My goal was to find, among 16 crystals that contain strontium, one whose elastic constant C11 comes to 66 GPa within 10 GPa. I ran PBEsol calculations in VASP for one candidate at a time.

Earlier calculations give the volume per atom for each candidate, as follows:

```
candidate  structure  volume per atom (Å³)
SrSe2         I4/mcm                 26.75
SrC2          I4/mmm                 18.52
K4SrSe2I2     P4/mmm                 45.29
SrHf2PbO6      Fm-3m                 13.80
SrP2C           R-3m                 29.84
SrMgSe2         R-3m                 24.76
SrMnSO6         P312                 11.62
Sr2YFeO6       Fm-3m                 12.81
Sr2NbAlO6      Fm-3m                 11.72
Sr2HfTiO6       P4mm                 12.88
SrCaO2         P-6m2                 15.09
Sr6SnO8        Fm-3m                 17.16
Sr3NiO4        Pm-3m                 15.25
BaSrZr2O6     P4/mmm                 14.42
Sr2NbAlO6     P4/mmm                 11.95
RbSr2AsI2      P-6m2                 38.16
```

For crystals that contain strontium, previous results suggest that a larger volume per atom tends to mean a lower elastic constant C11, and I picked candidates accordingly. The first crystal I calculated was Sr2NbAlO6 (P4/mmm), which gave 359 GPa. Too high. Next I took RbSr2AsI2, whose volume per atom is larger (38.16 Å³), and got 39 GPa. That was too low. I tried SrP2C next, with a volume per atom of 29.84 Å³, which is smaller, and found 33 GPa. This didn't follow the rule: SrP2C took me further from the target. Evidently volume per atom doesn't decide everything, so I continued. As the last result was too low, the search moved to a smaller volume per atom and took SrMgSe2 (24.76 Å³), giving 90 GPa. Following a straight line through the last two results, the target lies at a volume per atom of about 26.90 Å³. The nearest crystal left is SrSe2 (26.75 Å³), and its result was 73 GPa. So this is the crystal I was looking for, and I stopped after five runs.